Among 15 crystals that contain zirconium, a crystal with a formation energy of −1.7980 eV/atom, within 0.1000 eV/atom, is sought. The candidates are calculated individually with PBEsol in VASP 6.6.1.

Values of the mean nearest-neighbour distance, known from earlier calculations, are listed for all candidates below.

```
candidate   structure  mean nearest-neighbour distance (Å)
ZrHf2TiO8       P-42m                               1.9888
ZrTaNb2N4        Pmm2                               2.1956
Zr2TiO6          C222                               1.8733
ZrNbPb2O6      P4/mmm                               2.1982
Zr2PC           P-3m1                               2.4205
BaSc2ZrO6      Pmc2_1                               2.1284
Zr3HfO8          C222                               2.0591
Zr3TiSe8        I-42m                               2.5611
ZrPd5           F-43m                               2.7058
Zr4Al2SbP          Pm                               2.6676
ZrHf2TiWN5       Imm2                               2.1777
Sr3Zr2RuO9      P-3m1                               2.1710
Zr2N2O           Pnma                               2.2108
Zr4HfCN4         Imm2                               2.2660
Zr2CN            Pnma                               2.3054
```

The selection is guided by a trend seen in earlier results for crystals that contain zirconium: those with a larger mean nearest-neighbour distance tend to have a higher formation energy.

1. The first candidate is Zr3TiSe8, with a formation energy of −1.0436 eV/atom.
2. Being too high, the last result points to a smaller mean nearest-neighbour distance. Zr2PC, with 2.4205 Å, is calculated next and gives −1.0170 eV/atom.
3. The value for Zr2PC runs counter to the rule of thumb, moving away from the target. Mean nearest-neighbour distance is therefore not the sole guide, and further candidates are considered. Being too high, the last result points to a smaller mean nearest-neighbour distance. Zr4HfCN4, with 2.2660 Å, is calculated next and gives −1.7902 eV/atom.

This is the crystal that was sought, and the search ends here.